Here there are 12 crystals that contain manganese, and the goal is the one whose band gap comes to 3.374 eV, within 0.100 eV. Each candidate is calculated separately with r2SCAN+rVV10, using VASP 6.6.1. The geometries used here come from an earlier relaxation with r2SCAN. The table below gives the mean atomic mass, which we already have for each candidate.

| candidate | structure | mean atomic mass (u) |
|---|---|---|
| La2MnNiO6 | Fm-3m | 48.7 |
| MnO2 | P4_2nm | 29.0 |
| MgMn6Ge5Sn | P-6m2 | 64.3 |
| MgMnO2 | C2/m | 27.8 |
| KMnCO3F | P-6m2 | 24.7 |
| MgMn6Ge3Sn3 | P-6m2 | 71.4 |
| MnH4Br2O2 | C2/m | 27.9 |
| MnCO3 | R-3c | 23.0 |
| MnNiPdPt | P2/m | 103.8 |
| MnGeO3 | R-3 | 35.1 |
| CsMnI3 | P6_3/mmc | 113.7 |
| Sr3HfMn2O9 | P4/mmm | 46.3 |

For crystals that contain manganese, earlier results show that the mean atomic mass and the band gap mostly move in opposite directions, with a higher mean atomic mass going along with a smaller band gap, and that guides the search.

The first calculation is for Sr3HfMn2O9, and the result is 0.000 eV. The value is too low. The next choice is therefore MnCO3, which has a lower mean atomic mass of 23.0 u, and its result is 3.378 eV. So the search stops here, since this crystal is the one we were after, found after two runs.